The effective hole mass of crystals that contain aluminium and the search for a wanted value

Among 10 crystals that contain aluminium, we look for one whose effective hole mass comes to 2.125 mₑ within 0.040 mₑ, calculating the effective hole mass with PBEsol in VASP 6.6.1 for one candidate after another.

As a starting point, the following table lists the minimum direct gap for each candidate, as known from earlier calculations.

```
candidate   structure  minimum direct gap (eV)
Al2GaP2N         Imm2                     0.77
AlGa6As3P4        R3m                     0.97
LuMgAlO4         I4mm                     1.91
Sc2Al3InN6      P-3m1                     1.90
La2ScAlO6       P-6m2                     3.33
Al3B3PN5           Cm                     1.01
Sc4Al3GaN8         Pm                     0.58
ScAl2InSb4       Pmm2                     0.82
Al3Ga2As4P        R3m                     1.17
Al2CdSe4          I-4                     2.03
```

The candidates are chosen with a rule drawn from earlier results for crystals that contain aluminium, in which those with a larger minimum direct gap have mostly shown a larger effective hole mass.

Taking ScAl2InSb4 as the first candidate, we obtain an effective hole mass of 0.312 mₑ. Being too low, this points towards a larger minimum direct gap. The candidate La2ScAlO6, with a minimum direct gap of 3.33 eV, gives 2.101 mₑ. This meets the target 2.125 mₑ within the tolerance, and the search among the crystals concludes after two runs.